# Searching among crystals that contain aluminium for a wanted shear modulus

Using PBE+D3(BJ) in VASP, we calculate the shear modulus of one candidate at a time, looking among 11 crystals that contain aluminium for one that gives 142.67 GPa within 4.00 GPa. Here is the volume per atom for each candidate, as found in earlier calculations.

| candidate | structure | volume per atom (Å³) |
|---|---|---|
| NbAlBr2N2 | Pm | 17.3 |
| AlGaIn2Te4 | P3m1 | 32.4 |
| Al2GaB3As3N3 | P-62m | 15.4 |
| Al3SbAs2 | I-4m2 | 24.8 |
| AlHO2 | Pnma | 7.4 |
| Al4TeSe2S | P3m1 | 25.1 |
| Al4Te2SeS | P3m1 | 26.5 |
| AlGaCl6 | C2 | 22.8 |
| AlHO2 | Pmn2_1 | 7.1 |
| Al4Se3S | Pm | 23.8 |
| AlSb | wurtzite | 29.2 |

A useful pattern from earlier results: among crystals that contain aluminium, a larger volume per atom mostly comes with a lower shear modulus. We will use this as a guide.

First up is NbAlBr2N2, for which we obtain 23.14 GPa.

Since the value falls short, we look for a smaller volume per atom. AlHO2 (Pmn2_1) has 7.1 Å³, and its result is 145.09 GPa.

We are now close enough to the target of 142.67 GPa, and this crystal is the one we wanted.